From a set of 13 films that contain tungsten, a crystal with a surface energy of 2.92 J/m², allowing a deviation of 0.10 J/m², is to be found. Each candidate is calculated individually in VASP 6.6.1 at the PBEsol level.

For each candidate, the mean nearest-neighbour distance obtained in earlier calculations is shown below.

```
candidate,crystal structure,film,mean nearest-neighbour distance (Å)
WN(11-20),WC type,10.0 Å,2.1373
WMo2Si6(001),C222,19.7 Å,2.5190
RhWS2O2(010),Cmmm,4.0 Å,2.1191
TiAl5AgW2(010),Fmm2,6.7 Å,2.6442
TaW6(001),C2/m,14.0 Å,2.6730
WMo(100),Cmmm,4.7 Å,2.6416
WMoN2(11-20),P-6m2,7.1 Å,2.1025
Ir3W(0001),P6_3/mmc,8.8 Å,2.6318
NbW3(010),Cmmm,9.0 Å,2.6954
TiW2(100),Fmmm,6.3 Å,2.6019
WB(110),I4_1/amd,5.5 Å,2.0631
HfWN2O2(010),Pc,5.0 Å,1.9013
TaW2Mo(010),Cmm2,6.8 Å,2.7034
```

The choice of candidates is guided by earlier results for films that contain tungsten, in which a larger mean nearest-neighbour distance mostly goes with a higher surface energy. For WMo2Si6(001), the first candidate, the calculated surface energy is 2.21 J/m². A larger mean nearest-neighbour distance is sought in the next candidate because the last result lies below the target. This leads to TaW2Mo(010), with 2.7034 Å, which gives 3.34 J/m². A linear estimate from the last two results places the target near a mean nearest-neighbour distance of 2.6349 Å. The closest remaining candidate is Ir3W(0001), at 2.6318 Å, which yields 2.98 J/m². This crystal is therefore accepted as the one looked for, and the search is concluded.